Antimony-doped crystals: finding a match for a target change in volume per atom

Goal: find, among 11 antimony-doped crystals, a crystal with a change in volume per atom of 2.94 %, within 0.20 %. We run CHGNet 0.3.0+D3(BJ) in the chgnet package on one candidate at a time.

Earlier calculations give us the distance to the site's neighbours for each candidate, listed here:

| candidate | crystal structure | defect | mean distance to neighbours (Å) |
|---|---|---|---|
| ZrSe2 | CdI2 type | Sb-doped, cell of 27 atoms | 2.740 |
| Si3GeO8 | Cmmm | Sb-doped, cell of 24 atoms | 1.961 |
| SiSeS | P3m1 | Sb-doped, cell of 27 atoms | 2.582 |
| Si4SnC5 | R3m | Sb-doped, cell of 30 atoms | 2.105 |
| Hg3AsSe4I | P6_3mc | Sb-doped, cell of 36 atoms | 2.750 |
| BiTeF | P6_3mc | Sb-doped, cell of 24 atoms | 3.043 |
| SiGe2Sn3N8 | C2/m | Sb-doped, cell of 28 atoms | 2.104 |
| W3MoSeS7 | P3m1 | Sb-doped, cell of 48 atoms | 2.815 |
| TiSiC2 | P3m1 | Sb-doped, cell of 48 atoms | 2.094 |
| ZrSnSe2S2 | P3m1 | Sb-doped, cell of 24 atoms | 2.682 |
| WMoSe3S | P3m1 | Sb-doped, cell of 24 atoms | 2.704 |

In antimony-doped crystals, the trend from earlier results is that the change in volume per atom is mostly smaller where the distance to the site's neighbours is larger. We'll let that guide the choice. Our first calculation is for Sb-doped Si4SnC5, and it gives 3.46 %. Since the result is above the target, we pick Sb-doped SiSeS with its larger distance to the site's neighbours of 2.582 Å. That gives 2.98 %. This one meets the target of 2.94 % within the tolerance, which makes it the crystal we were after.